Calculations with MACE-MPA-0 in MACE tell us at which strain along [001] under uniaxial stress the transverse strain of InAs (zinc blende) equals 1.0 % within 0.1 %. The available runs use -2.4, -1.2, +1.2 and +2.4 %, and nothing lies in between.

A first run at +1.2 % returns −0.5 %. The current result is too low. Since a crystal that is stretched in one direction usually shrinks across it, the next run moves to −1.2 %, which gives 0.5 %. A linear estimate from the last two runs puts the target near −2.4 %. We run the nearest available setting, −2.4 %, and obtain 1.0 %. This lies within the tolerance, so the search stops after three runs.